**Formation energy among crystals of space group P4mm**

This entry searches 12 crystals of space group P4mm for a formation energy of −0.3877 eV/atom, allowing a deviation of 0.0500 eV/atom. Each candidate is calculated separately with PBEsol in VASP. Listed below is the mean nearest-neighbour distance of each candidate, as found in earlier calculations.

```
candidate    mean nearest-neighbour distance (Å)
Mn2Fe2Ni3Pd                                2.499
CaZrPt6B                                   2.491
TiCoIr2                                    2.496
WSiGe                                      2.617
Al3CoNiRh                                  2.486
Ti2HgN2                                    2.053
AlGaNiPd                                   2.523
HfNb5CN5                                   2.170
Nb2CuAg                                    2.726
NbAlNiRu                                   2.563
Al4CoCu2Ir                                 2.519
Ti2SnPbO6                                  1.968
```

The choice follows a trend seen in earlier results for crystals of space group P4mm, in which a larger mean nearest-neighbour distance mostly goes with a higher formation energy. The search begins with Ti2SnPbO6. Its formation energy is calculated to be −2.4054 eV/atom. As the result falls short of the target, the next candidate should have a larger mean nearest-neighbour distance. WSiGe, with 2.617 Å, gives −0.2201 eV/atom. A straight line through the preceding two results points to a mean nearest-neighbour distance of about 2.567 Å. The candidate nearest this value is NbAlNiRu (2.563 Å), for which −0.4156 eV/atom is obtained. Since this result is within the tolerance, the crystal in question is the one looked for.